Goal: a volume per atom of 19.56 Å³ (tolerance 0.02 Å³) for Cu2ZnSnS4 (I-4), by adjusting the biaxial strain in the (001) plane. Method: PBEsol in GPAW. Calculations can be carried out at -0.8, 0, +0.8 and +1.6 % and at no other setting.

I began with a run at +1.6 %, which gave 19.71 Å³. The last value was too high. Because stretching a crystal usually gives it more volume, I chose +0.8 % for the next run, and it gave 19.60 Å³.

I continued in the same direction to 0 %, since the previous step had not gone far enough. It gave 19.50 Å³. This search stops without a setting that meets the tolerance. The target of 19.56 Å³ falls between the results of the adjacent settings 0 % and +0.8 %, and neither is close enough. The best available is +0.8 %, which gave 19.60 Å³. A linear estimate between them places the target at about +0.48 %.